**Search over biaxial strain in the (001) plane for a wanted volume per atom in VW (Cmmm)**

Which biaxial strain in the (001) plane brings the volume per atom of VW (Cmmm) to 15.193 Å³ within 0.030 Å³? revPBE runs in GPAW decide it. Only -2, -1, 0, +1 and +2 % are available as settings.

Run 1, at 0 %, gives 15.034 Å³.
Stretching a crystal usually gives it more volume. With the value too low, this points to +1 %, which gives 15.182 Å³.
This lies within tolerance. No further runs are needed.